Calculations with AM05 in SIESTA are used to find the biaxial strain in the (0001) plane at which the density of states near the Fermi level of CoNi4Cu5 (P-6m2) comes to 0.895 states/eV per atom, within 0.005 states/eV per atom. The calculations start from structures that had been relaxed beforehand with PBEsol. Calculations can be run only at the settings -3, -1.5, 0, +1.5 and +3 %, so the answer has to be taken from among these values.

At +1.5 %, the first run yields 0.964 states/eV per atom. This is too high. With only one run, the direction is not yet known, so a second run is made at 0 %. It gives 0.939 states/eV per atom. A straight line through the last two runs reaches the target at about −2.6 %. The nearest available setting is −3 %, which gives 0.898 states/eV per atom. This is close enough to the target to fall within the tolerance, and the search finishes with three runs.